This report tracks a search: we vary the thickness of a film with (110) faces for GaP (zinc blende) until its ionisation energy reaches 5.575 eV within 0.010 eV, calculating with PBEsol in VASP. At present the workflow accepts just the settings 3.8, 5.8, 7.7 and 9.6 Å.

We start at 7.7 Å and get 5.355 eV.

Since the value is too low and one point gives no direction, we make a second run at 3.8 Å. It yields 5.572 eV. We meet the target of 5.575 eV at 3.8 Å, with 5.572 eV. This takes two runs altogether.